Finding a crystal with a chosen effective electron mass among crystals that contain germanium

The task is to find, among 9 crystals that contain germanium, one with an effective electron mass of 0.25 mₑ (within 0.02 mₑ). Candidates are calculated one by one using GLLB-SC in GPAW 26.7.0. The crystal structures were relaxed beforehand with r2SCAN. Here is the band gap of each candidate, from earlier calculations.

| candidate | structure | band gap (eV) |
|---|---|---|
| CaGe6N8 | Imm2 | 4.89 |
| GeSnS4 | I-4 | 3.84 |
| Cs2GeF6 | Fm-3m | 11.09 |
| SiGeO4 | Pmma | 7.24 |
| Ge3SnO8 | C2/m | 3.22 |
| SiGe5N8 | Pm | 4.20 |
| Ge5SnN8 | R-3m | 2.43 |
| Ge5Te4S | Cm | 0.86 |
| Si3GeO8 | C2/m | 6.55 |

Earlier results for crystals that contain germanium show that those with a larger band gap mostly have a larger effective electron mass. We use this to choose the next candidate. We start with GeSnS4 and get 0.45 mₑ. That is above the target. A crystal with a smaller band gap should help, so Ge5Te4S (0.86 eV) is next, giving 0.25 mₑ. That matches 0.25 mₑ within the tolerance, so this is our crystal.